For NbSiAs (P4/nmm), we search for the pressure that yields a density of 6.775 g/cm³, allowing a deviation of 0.010 g/cm³. Each trial is a calculation with r2SCAN in the unnamed code. The calculations, however, can only be carried out at 0, 2, 4 and 6 GPa, and at no other settings.

The first run, at 0 GPa, gives 6.694 g/cm³. The result up to this point is too low. It is known that pressure raises the density, so the setting has to be shifted accordingly, and with 4 GPa the calculation gives 6.854 g/cm³. From the last two points, a straight line hits the target at about 2.0 GPa. Running at 2 GPa, as close as the settings allow, yields 6.776 g/cm³. That is within the tolerance around the target of 6.775 g/cm³, which brings the search to an end.